The target for CdPtH6 (R-3) is a density of 8.183 g/cm³, within 0.050 g/cm³. The setting to find is the pressure, and PBEsol calculations in CP2K 2026.2 are used for it. Only a fixed set of settings can be run here: 0, 1.5, 3 and 6 GPa.

The search begins at 1.5 GPa, with a result of 7.569 g/cm³.

We are too low at the moment. Since pressure raises the density, 6 GPa is the sensible next step. It comes out at 8.207 g/cm³.

Close enough to the target of 8.183 g/cm³. The search ends after two runs.